Which of 9 crystals of space group I4/m that contain oxygen has a density of states near the Fermi level of 0.32 states/eV per atom, within 0.01 states/eV per atom? To find out, the density of states near the Fermi level is calculated for one candidate at a time with r2SCAN in the unnamed plane-wave code. Earlier calculations give the volume per atom of each candidate, and these values are listed in the table below.

| candidate | volume per atom (Å³) |
|---|---|
| Sr2LiRuO6 | 11.90 |
| Sr2ZrNbO6 | 13.51 |
| Ca2LiRuO6 | 10.98 |
| TiMoPb2O6 | 12.47 |
| Sr2ZrRuO6 | 13.00 |
| Sr2CaRuO6 | 13.54 |
| Sr2ZrTaO6 | 13.51 |
| TiRuPb2O6 | 12.24 |
| Sr2NbPbO6 | 14.53 |

Among crystals of space group I4/m that contain oxygen, a larger volume per atom has mostly gone together with a lower density of states near the Fermi level in earlier results, and the search uses this to decide which candidate to try.

Our first calculation is for TiMoPb2O6, and it returns a density of states near the Fermi level of 0.40 states/eV per atom.

Since the value lies above the target, we turn to a crystal with a larger volume per atom, namely Sr2CaRuO6 with 13.54 Å³, and obtain 0.31 states/eV per atom.

Because this result meets the target of 0.32 states/eV per atom within the tolerance, this crystal is the one the search was after.